Target density for PtSi (Pnma): search over strain along [001] under uniaxial stress

Calculations with PBEsol in VASP are used to determine the strain along [001] under uniaxial stress at which the density of PtSi (Pnma) equals 12.444 g/cm³, within 0.006 g/cm³. Calculations are available only at the following settings: 0, +1, +2 and +3 %.

At +1 %, the first run yields 12.404 g/cm³. It is known that stretching a crystal usually lowers its density. As the value was too low, the search moved to 0 %, and the result was 12.442 g/cm³. The deviation from the target is within the tolerance. The search therefore ends.